# Searching among films with (0001) faces for a given work function

With r2SCAN in the unnamed plane-wave code, the work function of 15 films with (0001) faces is calculated in turn to find one within 0.1 eV of 4.6 eV.

Known values of mean nearest-neighbour distance from earlier calculations:

```
candidate        crystal structure                     film  mean nearest-neighbour distance (Å)
Ti4Al3(0001)                P6_3/m                    9.0 Å                               2.7212
Nb3S4(0001)                 P6_3/m                    5.0 Å                               2.4079
BaMo3Se3(0001)              P6_3/m                   11.2 Å                               2.6968
Ag3Au2(0001)                  R-3m                   11.8 Å                               2.8964
HfNi3(0001)                   R-3m                   12.7 Å                               2.5266
LiAg3(0001)               P6_3/mmc                   11.7 Å                               2.8231
Cu2Sn3(0001)              P6_3/mmc                   18.8 Å                               2.6344
Al4CoIr2(0001)                R-3m                    6.6 Å                               2.4685
Mg3Mn3Ir2(0001)                  –   8 Å, Mg at the surface                               2.4205
Mg3Sn(0001)               P6_3/mmc                   12.9 Å                               3.1020
Fe2Co3(0001)                     –  10 Å, Fe at the surface                               2.4518
Ba2Sr7(0001)                 P-3m1                   12.3 Å                               4.0730
TaGe2(0001)                 P6_222                   13.5 Å                               2.5957
Hf5Sn6Pb4(0001)                  –  13 Å, Pb at the surface                               2.9453
Mn3Ir(0001)                      –   8 Å, Mn at the surface                               2.3509
```

The choice is guided by earlier results for films with (0001) faces: where the mean nearest-neighbour distance is larger, values of work function are mostly lower.

1. For Fe2Co3(0001), the first candidate, the work function is 5.1 eV.
2. The value is too high, so Ti4Al3(0001) is tried next for its larger mean nearest-neighbour distance of 2.7212 Å. It gives 4.4 eV.
3. A linear estimate from the last two results points to a mean nearest-neighbour distance of about 2.6442 Å. The nearest remaining candidate is Cu2Sn3(0001), at 2.6344 Å, which gives 4.4 eV.
4. Too low. Moving to a smaller mean nearest-neighbour distance, the next candidate is HfNi3(0001) (2.5266 Å), which yields 4.6 eV.

This is the crystal that was looked for, and the search ends.